We want the pressure at which GaN (wurtzite) has a band gap of 3.8 eV. A tolerance of 0.1 eV is allowed. The runs use HSE06@PBE in GPAW. The atomic positions and cells were first relaxed with PBEsol. The setting is limited to a fixed set. It can take 0, 4, 8 and 16 GPa, and nothing in between.

The first run is at 4 GPa. It gives 3.4 eV. This is too low. One run does not show which way to go. So a second run is made at 16 GPa. It gives 3.8 eV. The tolerance is met, and no further run is needed.